Calculations with PBEsol, performed in Quantum ESPRESSO, are used to determine the biaxial strain in the (0001) plane at which WMoN2 (P-3m1) attains a density of 12.826 g/cm³, within 0.020 g/cm³. The admissible settings for a run are limited to -1, -0.5, 0, +0.5 and +1 %.

The initial run is made at 0 % and gives 12.961 g/cm³. At this stage the result was too high. It is known that stretching a crystal usually lowers its density. Accordingly, the search moved to +0.5 %, where the calculated value was 12.874 g/cm³. A linear estimate from the last two runs places the target near +0.78 %. The closest available setting is +1 %, which gives 12.788 g/cm³. Between the adjacent settings +0.5 % and +1 % the calculated value passes the target of 12.826 g/cm³, but neither result is within the tolerance. Interpolating linearly gives an estimated setting of about +0.78 %. The closest result obtained is that for +1 %, 12.788 g/cm³.